For YScIn2N4 (Cm), I look for the shear strain between [001] and [010] at which the minimum direct gap comes to 1.317 eV, within 0.004 eV, using PBEsol in GPAW. The available runs cover 0, +1.5, +3 and +4.5 %, with nothing in between.

I start at +4.5 % and get 1.245 eV. A value below the target came from the very first run, which used an extreme setting. Only the settings on the opposite side are left, and +1.5 % is tried next, giving 1.315 eV. It falls within the tolerance, which ends the search after two runs.